# The strain along [010] under uniaxial stress that gives In5CuSe4S4 (Cmm2) a chosen density

At which strain along [010] under uniaxial stress does the density of In5CuSe4S4 (Cmm2) come to 5.002 g/cm³, within 0.006 g/cm³? Calculations with PET-OMat-S+D3(BJ) in UPET answer this. Only the settings -4.5, -3, -1.5 and 0 % are available for this search.

The search begins at 0 %, which yields 4.973 g/cm³.
The current value is too low. It is known that stretching a crystal usually lowers its density. This points the search to −1.5 %, and the run there gives 5.006 g/cm³.
The value falls within the tolerance of the target, which ends the search.